Finding a crystal with a target minimum optical phonon frequency among crystals of space group Pm that contain sulfur

The question is which of 10 crystals of space group Pm that contain sulfur has a minimum optical phonon frequency of 51.5 cm⁻¹, within 1.0 cm⁻¹. The minimum optical phonon frequency is calculated for one candidate at a time with MACE-MPA-0 in MACE.

The table below lists the volume per atom of each candidate, as known from earlier calculations.

| candidate | volume per atom (Å³) |
|---|---|
| ZrHfTi2S8 | 19.285 |
| Cd8Te3Se2S3 | 30.870 |
| Hg8Te3Se2S3 | 31.796 |
| La8Se3S3N4 | 25.675 |
| Cd2Sn2SeS3 | 23.694 |
| MgZn5Se3S3 | 22.471 |
| Ga4Te2SeS | 28.918 |
| In4Te2SeS | 31.342 |
| Al4Te2SeS | 29.128 |
| Mg4TeSe2S | 27.887 |

Earlier results show that, for crystals of space group Pm that contain sulfur, those with a larger volume per atom mostly have a lower minimum optical phonon frequency. The choice of candidates follows this.

I started with La8Se3S3N4, whose minimum optical phonon frequency comes out as 36.2 cm⁻¹.

This is too low. Going to a smaller volume per atom leads to MgZn5Se3S3, at 22.471 Å³, which gives 51.8 cm⁻¹.

So this is the one, and the search ends after two runs.